Using PBE in SIESTA 5.4.2, candidates among 11 crystals of four elements are calculated one by one until one has a band gap within 0.100 eV of 2.560 eV.

Given data: the formation energy of every candidate, taken from earlier calculations.

| candidate | structure | formation energy (eV/atom) |
|---|---|---|
| TaNbAs2O10 | Pmc2_1 | −1.810 |
| Mn2CoCuSb2 | R3m | 0.021 |
| Cs2CdPbCl6 | P4/mmm | −1.699 |
| TaNbSb2O10 | Pm | −1.887 |
| Y2TaNbO8 | P-1 | −3.186 |
| Co2PdPbO4 | P2/m | −0.853 |
| AlGaSbP3 | P3m1 | −0.146 |
| ZrSiGeO6 | P2 | −2.391 |
| NaBiSO | I4_1md | −0.954 |
| Ba2LaNbSe6 | C2/m | −1.608 |
| HfTaNbC3 | I4mm | −0.795 |

To choose the next candidate, use the trend seen earlier for crystals of four elements: those with a higher formation energy mostly have a smaller band gap.

First comes Co2PdPbO4. Its band gap is 0.000 eV. The result lies below the target, so ZrSiGeO6, whose formation energy is lower at −2.391 eV/atom, is tried. It gives 4.309 eV. By a linear estimate from the last two results, the target lies at a formation energy near −1.767 eV/atom. Closest among the rest is TaNbAs2O10, at −1.810 eV/atom, which gives 2.600 eV. After three runs, TaNbAs2O10 gives 2.600 eV and so meets the target of 2.560 eV.